**Finding the share of Li replaced by Na that gives LiTaO3 (R-3c) a target density**

At which share of Li replaced by Na does the density of LiTaO3 (R-3c) reach 6.846 g/cm³, within 0.020 g/cm³? I answer this with SevenNet-0 calculations in SevenNet 0.13.0. The available settings are 0, 25, 50, 75 and 100 %, and I have no runs between them.

Starting at 0 %, I get 7.149 g/cm³. At the extreme setting used first, the computed value is too high. The remaining settings lie on a single side, and 50 % is taken next. It gives 6.963 g/cm³. A straight line through the last two runs reaches the target at about 81 %. The nearest available setting is 75 %, which gives 6.898 g/cm³. A linear estimate from the last two runs puts the target near 95 %, so I run at 100 %, the closest available setting. It gives 6.840 g/cm³. This result is within the tolerance, which ends the search after four runs.